### A target surface energy among films with (100) faces

Which of 10 films with (100) faces has a surface energy of 0.854 J/m², within 0.030 J/m²? We calculate the surface energy for one candidate at a time with HSE06 in the unnamed code. The mean nearest-neighbour distance of every candidate is known from earlier calculations. The table lists them.

```
candidate          crystal structure    film  mean nearest-neighbour distance (Å)
Ba2ZrO4(100)                  I4/mmm   8.3 Å                                2.216
ZnP2(100)                     Pna2_1   4.6 Å                                2.224
Sr2ZnCu2S2O2(100)             I4/mmm   7.9 Å                                2.238
Sr2MgSb2(100)                 Cmc2_1   4.7 Å                                2.947
Mg2InCuS4(100)                 I-42m  11.2 Å                                2.393
SiO2(100)                     rutile   8.4 Å                                1.723
BaY2NiO5(100)                   Immm   5.6 Å                                2.162
Zn4BeTe2Se3(100)                Imm2   6.1 Å                                2.414
Mg2ZnCd2S5(100)                 Imm2   6.0 Å                                2.398
ZnCd4Te4Se(100)                I-4m2   9.0 Å                                2.693
```

Earlier results for films with (100) faces link the two properties: a larger mean nearest-neighbour distance usually means a lower surface energy. We use this to choose. The first candidate is ZnP2(100). Its surface energy comes out as 0.530 J/m². This lies below the target. We move to a smaller mean nearest-neighbour distance and pick BaY2NiO5(100) (2.162 Å). It gives 1.373 J/m². This lies above the target. We move to a larger mean nearest-neighbour distance and pick Ba2ZrO4(100) (2.216 Å). It gives 0.847 J/m². The target was 0.854 J/m², and this crystal meets it. We stop after three runs.